The reflectance at 589 nm of TiSe5 (Cmcm) depends on the biaxial strain in the (010) plane. We look for the setting that gives 45.9 %, within 0.5 %. Each run uses r2SCAN+D3(BJ) in VASP 6.6.1. We restrict the search to the settings we can compute, which are -1.2, 0, +1.2 and +2.4 %.

The first run, at -1.2 %, gives 48.8 %. The first run used a setting at one end of the range and gave a value that is too high. Only settings on one side remain. The next run therefore uses 0 %, which gives 48.5 %. One step more in the same direction: +1.2 %. The result is 47.2 %. A straight line through the last two runs reaches the target at about +2.4 %. The nearest available setting is +2.4 %. It gives 44.9 %. We find no suitable setting. The target of 45.9 % falls between the results for the neighbouring settings +1.2 % and +2.4 %. Both lie outside the tolerance. Of the two, +2.4 % comes closest with 44.9 %. Interpolating in a straight line, we estimate the target at about +1.9 %.